# Surface energy of Ti2O3 (R-3c) as a function of thickness of a film with (0001) faces

Problem: at which thickness of a film with (0001) faces does the surface energy of Ti2O3 (R-3c) reach 2.423 J/m², within 0.005 J/m²? Calculations with PBEsol+D3(BJ) in the unnamed code answer this. Runs can be carried out at 4.6, 6.9, 9.2 and 11.5 Å and at no other setting.

First run: 11.5 Å, result 2.439 J/m². The first run lies at a limit of the range, and its result is too high. Only one direction is left. The run at 6.9 Å gives 2.425 J/m². The deviation from the target 2.423 J/m² is within the tolerance. The search ends here.